# Adjusting the share of Al replaced by Ga to set the volume per atom of Al3InSb4 (P-43m)

The aim here is to find the share of Al replaced by Ga at which Al3InSb4 (P-43m) has a volume per atom of 30.08 Å³, to within 0.02 Å³, using PET-OMAD-S in UPET. Runs can be carried out at 0, 33.3, 66.7 and 100 % but not in between or beyond these settings.

The search begins at 0 %, with a result of 30.34 Å³. Next came 66.7 %, which gave 30.12 Å³. It was chosen because the first run, made at the outermost setting, had produced a value that was too high, leaving only the settings on one side.

The step helped, though not enough. Continuing to 100 % gives 30.00 Å³. Settings 66.7 % and 100 % are neighbours, and the target of 30.08 Å³ lies between their results. Both are outside the tolerance, so the search ends here without success. Of the two, 66.7 % is closer, at 30.12 Å³. Joining the two results with a straight line suggests the target would be reached at about 78 %.